Calculations with PBEsol in Quantum ESPRESSO were used to find the strain along [110] under uniaxial stress at which BN (zinc blende) has a density of 3.434 g/cm³, within 0.008 g/cm³. The accessible settings are restricted to -3, -1.5, 0, +1.5 and +3 %.

The initial run at 0 % resulted in 3.511 g/cm³. So far the result is too high. It is known that stretching a crystal usually lowers its density. The search therefore moves to +1.5 %. There the value is 3.471 g/cm³. The last two runs define a straight line that meets the target at roughly +2.9 %. The nearest setting we could use was +3 %, and it gave 3.432 g/cm³. This meets the tolerance. In total, the search required three runs.